Using PBEsol in VASP, we searched for the biaxial strain in the (001) plane giving a minimum direct gap of 1.915 eV for GeO2 (rutile), to within 0.010 eV. The structures had been relaxed beforehand with LDA. The available runs covered -0.8, 0, +0.8 and +1.6 % and no other settings.

We started at 0 %, which gave 2.006 eV.

The result exceeded the target. To find the direction, a second run followed at +1.6 %, which gave 1.844 eV.

A linear estimate from the last two runs put the target near +0.90 %, so we ran at +0.8 %, the closest setting available. It gave 1.920 eV.

The value was within the tolerance, which ended the search.